Among 10 crystals that contain nitrogen, find one with a maximum zone-centre phonon frequency without LO shift of 1013.1 cm⁻¹ (tolerance 10.0 cm⁻¹). Calculations: PBE+D3(BJ) in VASP, one candidate per run. Each candidate's bulk modulus, from earlier calculations:

```
candidate  structure  bulk modulus (GPa)
InBSbN         P-6m2                61.3
GaBAsN         P-6m2                74.2
AlPN2          P-6m2               101.4
GaBSbN         P-6m2                64.7
ZnSiN2          P3m1               179.9
ZrTiN2Cl2       Pmm2                44.2
CaMgHN        I4_1md                72.6
Zr2BrN2Cl        R3m                52.9
NbAlBr2N2         Pm                56.0
AlBAsN         P-6m2                80.6
```

The choice uses a trend from earlier results for crystals that contain nitrogen: where the bulk modulus is higher, the maximum zone-centre phonon frequency without LO shift is mostly higher too. InBSbN goes first and gives a maximum zone-centre phonon frequency without LO shift of 774.8 cm⁻¹. Fell short. Next, AlPN2, whose bulk modulus is higher at 101.4 GPa, gives 842.8 cm⁻¹. As the value fell short of the target, ZnSiN2, whose bulk modulus is higher at 179.9 GPa, was calculated next and gave 1007.9 cm⁻¹. This crystal fits, so the search stops.